Searching films that contain antimony for a target electron affinity

Using PBEsol in the unnamed plane-wave code, we work through 13 films that contain antimony, one at a time, in search of an electron affinity of 6.36 eV within 0.10 eV.

The following table shows the mean nearest-neighbour distance of each candidate, taken from earlier calculations.

```json
[
  {"candidate": "SrCaSbI(110)", "crystal structure": "P4/mmm", "film": "13.2 Å", "mean nearest-neighbour distance (Å)": 3.16},
  {"candidate": "PtSbAs(001)", "crystal structure": "P2_13", "film": "12.4 Å", "mean nearest-neighbour distance (Å)": 2.51},
  {"candidate": "Ga3SbAsP(11-20)", "crystal structure": "P3m1", "film": "6.1 Å", "mean nearest-neighbour distance (Å)": 2.43},
  {"candidate": "GeSnSb2Te5(010)", "crystal structure": "Cm", "film": "6.1 Å", "mean nearest-neighbour distance (Å)": 2.78},
  {"candidate": "In5Sb2AsP2(010)", "crystal structure": "Cm", "film": "8.7 Å", "mean nearest-neighbour distance (Å)": 2.60},
  {"candidate": "Al7Sb2As5(110)", "crystal structure": "–", "film": "14 Å, Sb at the surface", "mean nearest-neighbour distance (Å)": 2.46},
  {"candidate": "AlGa4SbAs4(010)", "crystal structure": "Cm", "film": "6.1 Å", "mean nearest-neighbour distance (Å)": 2.46},
  {"candidate": "AlGaSbP(11-20)", "crystal structure": "R3m", "film": "8.3 Å", "mean nearest-neighbour distance (Å)": 2.43},
  {"candidate": "Sc5Al5In10Sb4N16(010)", "crystal structure": "–", "film": "8 Å, Sb at the surface", "mean nearest-neighbour distance (Å)": 2.06},
  {"candidate": "AlGaIn2Sb4(11-20)", "crystal structure": "P3m1", "film": "11.2 Å", "mean nearest-neighbour distance (Å)": 2.70},
  {"candidate": "CaAgSb(010)", "crystal structure": "Pnma", "film": "6.8 Å", "mean nearest-neighbour distance (Å)": 2.89},
  {"candidate": "BSbO4(110)", "crystal structure": "I4_1/amd", "film": "8.9 Å", "mean nearest-neighbour distance (Å)": 1.59},
  {"candidate": "MgSb2O6(100)", "crystal structure": "P4_2/mnm", "film": "7.0 Å", "mean nearest-neighbour distance (Å)": 1.95}
]
```

Earlier results establish a rule that holds for films that contain antimony: as the mean nearest-neighbour distance rises, the electron affinity mostly falls. This rule steers the search.

The search starts at GeSnSb2Te5(010), whose electron affinity is 3.77 eV. This is too low, so we turn to a crystal with a smaller mean nearest-neighbour distance: BSbO4(110), with 1.59 Å, which gives 6.58 eV. To bring the result down, we take a crystal with a larger mean nearest-neighbour distance, namely MgSb2O6(100) at 1.95 Å. Its result is 6.33 eV. This crystal is the one the search looks for, so it ends here.